Which biaxial strain in the (0001) plane gives ZrMo2N3 (P-3m1) the in-plane stress we want?

At which biaxial strain in the (0001) plane does the in-plane stress of ZrMo2N3 (P-3m1) reach −6.407 GPa, within 1.000 GPa? We answer this with PBE calculations in VASP. The settings you can choose from are -2, -1, +1 and +2 %, and nothing in between can be run.

Our first run is at −2 %. The result is −12.298 GPa.

The current value is too low. We know that more stretching needs more tensile stress. That points to +1 % as the next setting, and it gives 5.497 GPa.

A straight line through the last two runs reaches the target at about −1.0 %. The nearest available setting is −1 %, which gives −5.879 GPa.

That meets the target of −6.407 GPa within the tolerance, and the search ends.